Calculations with PBE, performed with the unnamed plane-wave code, are used to establish at which biaxial strain in the (001) plane the mean nearest-neighbour distance of BaSrHfTiO6 (P4/nmm) comes to 2.1675 Å within 0.0010 Å. The settings open to calculation are restricted to -2.25, -1.5, -0.75 and 0 %.

At 0 %, the first run yields 2.1710 Å. The value obtained so far is too high. Since stretching a crystal usually moves its atoms apart, the next run is made at -0.75 %, which gives 2.1650 Å. Between -0.75 % and 0 %, which are adjacent among the available settings, the result passes through the target of 2.1675 Å. Neither setting, however, gives a value within the tolerance. The nearest value, 2.1650 Å, is found at -0.75 %, and a straight line between the two results meets the target at about -0.44 %.